## Searching crystals that contain indium for a wanted mean nearest-neighbour distance

This entry follows a search among 12 crystals that contain indium for a mean nearest-neighbour distance of 2.2541 Å, to within 0.0400 Å. Each candidate was calculated in turn with PBEsol in Quantum ESPRESSO.

Below are the candidates with their mean atomic mass, a property known in advance.

```
candidate     structure  mean atomic mass (u)
Al2GaInSb2P2         Cm                 68.00
AlIn2As2N          Imm2                 70.08
AlInCdSe4           I-4                 81.44
Sc2AlIn3N6           Cm                 45.45
SrIn4            I4/mmm                109.38
AlIn3Sb4             Cm                107.31
AlIn2P2N           Imm2                 55.43
ScIn3O6           P-3m1                 48.54
InAlN2             P3m1                 42.45
In2S3                Cc                 65.16
La3In4Ge         I4/mcm                118.58
Y2AlInN4           P2/m                 46.96
```

Within crystals that contain indium, the mean atomic mass and the mean nearest-neighbour distance have mostly risen together in earlier results: a higher mean atomic mass, a larger mean nearest-neighbour distance. That helps decide where to look. The search begins with ScIn3O6, which gives 2.1107 Å. The result lies below the target. We therefore moved to a higher mean atomic mass and tried AlIn2P2N (55.43 u), which gives 2.2722 Å. That matches the target of 2.2541 Å, and the search ends with this crystal.